# Pressure as a control on the mean nearest-neighbour distance of NiPt2Ge2 (Amm2)

Using PBE in VASP, we look for the pressure that brings the mean nearest-neighbour distance of NiPt2Ge2 (Amm2) to 2.4902 Å, allowing a tolerance of 0.0020 Å. No settings other than 0, 2.5, 5 and 7.5 GPa were considered in the runs.

The first run, at 0 GPa, gives 2.5030 Å. The current value is too high, and the physics offers a clear guide here: pressure usually brings the atoms closer together. Following this, the search turns to 2.5 GPa, where the value is 2.4895 Å. That result is close enough to the target, so no further runs are needed. In total the search took two runs.